The question considered is which share of Se replaced by S brings the density of YCuSeO (P4/nmm) to 6.09 g/cm³, with a tolerance of 0.04 g/cm³. It is answered by PBEsol calculations in the unnamed code. Calculations are available only at the following settings: 0, 25, 50, 75 and 100 %.

Starting at 0 %, the value obtained is 6.49 g/cm³. A value that is too high at the outermost setting leaves only one direction open. This was the outcome of the first run, and the search continued with 25 %, which gave 6.29 g/cm³. From the last two points, a linear estimate puts the target at roughly 50 %. The nearest setting is 50 %, where the result is 6.10 g/cm³. The search therefore ends, having required three runs in total.